This search aims to find which of 8 crystals of four elements reaches a maximum zone-centre phonon frequency without LO shift of 195.04 cm⁻¹, to within 20.00 cm⁻¹. The calculations use MACE-MPA-0 in MACE, one crystal after another.

Each candidate comes with a known mean atomic mass, collected in the table below.

| candidate | structure | mean atomic mass (u) |
|---|---|---|
| Al2GaIn4As7 | R3m | 79 |
| KLaRu2S6 | P4/mmm | 57 |
| BaSc2TiO6 | R32 | 37 |
| Ba2H3S6N | P-62m | 40 |
| HfFeCoNi | Pmm2 | 88 |
| Ag2Au4Pd3Sb3 | P3m1 | 141 |
| BaGeSO2 | P4/mmm | 55 |
| LaEuAl6Ru4 | P6/mmm | 71 |

Past results for crystals of four elements suggest that a higher mean atomic mass mostly comes with a lower maximum zone-centre phonon frequency without LO shift. The search leans on that tendency when picking candidates. The first candidate is KLaRu2S6, and its maximum zone-centre phonon frequency without LO shift comes out at 498.72 cm⁻¹. Since the value is above the target, the search moves to a crystal with a higher mean atomic mass, namely Al2GaIn4As7 (79 u), which gives 332.48 cm⁻¹. On a linear estimate from the last two results, the target lies at a mean atomic mass near 97 u. HfFeCoNi, with 88 u, is the closest of the remaining crystals and gives 205.17 cm⁻¹. That is within the tolerance, so this crystal is the one the search was looking for, found after three runs.